## Finding the right biaxial strain in the (001) plane for the strain normal to the plane of SiGe4Sn3 (Cm)

You wanted to know what biaxial strain in the (001) plane brings the strain normal to the plane of SiGe4Sn3 (Cm) to 0.71 %, give or take 0.07 %. I ran PBE calculations in VASP 6.6.1 to find out. The set-up only allows runs at -1, -0.5, +0.5 and +1 %, so I can't check any intermediate values.

A first calculation at +0.5 % came out at -0.32 %. Because a crystal that is stretched in a plane usually gets thinner across it, a value that is too low tells you which side of the range to search. I therefore went to -0.5 % and got 0.34 %.

A linear estimate from the last two points puts the target at roughly -1.06 %, so the next run was at -1 %, the closest available setting, giving 0.73 %. That falls within the tolerance, so no further runs were needed.